**Dependence of the mean nearest-neighbour distance of NbP2 (C2/m) on thickness of a film with (100) faces**

The thickness of a film with (100) faces at which the mean nearest-neighbour distance of NbP2 (C2/m) reaches 2.3119 Å, within 0.0050 Å, is sought by calculations with PBEsol in VASP. The available settings are limited to 3.9, 7.7, 11.6 and 15.4 Å.

A value of 2.3822 Å results from the initial run at 7.7 Å. The value lies above the target. To establish the direction, a further run is made at 15.4 Å, which gives 2.4166 Å. The direction of the last step was incorrect. A run on the opposite side, at 3.9 Å, gives 2.3117 Å. With this, 2.3119 Å is reached within the tolerance, and no further setting is tried.